For Fe2NiPd (P3m1), I searched for the pressure that gives a lattice parameter a of 2.552 Å within 0.004 Å, using calculations with PBEsol in VASP. Only 0, 5, 10 and 15 GPa could be used as settings in my runs.

I began with a run at 0 GPa, which gave 2.583 Å. The value so far was too high. Since pressure usually shortens the lattice parameters, I moved to 5 GPa, which gave 2.563 Å.

From a linear estimate based on the last two runs, the target should be at about 7.8 GPa. I ran the closest available setting, 10 GPa, and got 2.545 Å. Neither 5 GPa nor 10 GPa gives a result within the tolerance of the target, although the target of 2.552 Å lies between their results and the two settings are neighbours. The best I could get was 2.545 Å with 10 GPa. A straight line between the two results reaches the target at roughly 8.1 GPa.

I have collected every run in the following table, keeping the order in which they were done.

```
pressure (GPa)  a (Å)
0               2.583
5               2.563
10              2.545
```